For Si5Ge3 (Cm), the aim is to find the strain along [100] under uniaxial stress at which the transverse strain comes to 0.166 % within 0.030 %. Calculations with Tersoff, carried out in LAMMPS, settle the matter. The search is confined to the settings -1.5, -0.75, +0.75 and +1.5 %, since these are the only ones at which a run can be made.

At -1.5 %, the starting point, the result is 0.310 %. It is known that a crystal that is stretched in one direction usually shrinks across it. With the current value too high, this fixes the side on which the search must continue, and the run with -0.75 % returned 0.153 %. The value is within the tolerance, so the search stops at this point. Interpolating between the runs, one would reach exactly 0.166 % at about -0.812 %.